The goal is a volume per atom of 13.68 Å³, within 0.01 Å³, for WO3 (ReO3 type), and the setting we vary is the share of W replaced by Mo. All runs use PBEsol in VASP 6.6.1. The settings open to us are 0, 33.3, 66.7 and 100 %, and no runs are possible in between.

The first run, at 33.3 %, gives 13.74 Å³.
The value is too high, and one run cannot show which direction helps, so we add a run at 0 %, giving 13.81 Å³.
A straight line through the last two runs reaches the target at about 62 %. The nearest available setting is 66.7 %, and it gives 13.68 Å³.
This lies within the tolerance of the target, so the search ends here, after three runs.